Search among crystals of three elements for a target formation energy

Goal: among 10 crystals of three elements, a crystal with a formation energy of -0.6700 eV/atom (within 0.0800 eV/atom). Each candidate was run singly with SCAN in VASP. Known beforehand, the mean atomic mass of each candidate is listed below.

| candidate | structure | mean atomic mass (u) |
|---|---|---|
| TiMoSi2 | Pmm2 | 50.00 |
| MgCd7Si4 | P-43m | 76.96 |
| Al4Sb3As | Amm2 | 68.52 |
| Sr2CaTe3 | P-3m1 | 99.69 |
| NbMo3N4 | P2/m | 54.60 |
| Sc3InC | Pm-3m | 52.34 |
| Hg2TeS | P3m1 | 140.21 |
| NaTaO3 | R3c | 50.39 |
| AlTlBi2 | P4/mmm | 162.33 |
| Ni2RuGe | Heusler | 72.77 |

The next candidate was chosen using earlier results for crystals of three elements, in which a higher mean atomic mass mostly came with a higher formation energy. First candidate: Al4Sb3As. Its formation energy came out as -0.2756 eV/atom. Above target, so the search went to Sc3InC, whose mean atomic mass of 52.34 u is lower. Result: -0.8691 eV/atom. Linear estimate from the last two results: target at a mean atomic mass of about 57.77 u. Closest remaining candidate was NbMo3N4 (54.60 u). Result: -0.6199 eV/atom. The value fell within the tolerance, so the search ended with this crystal.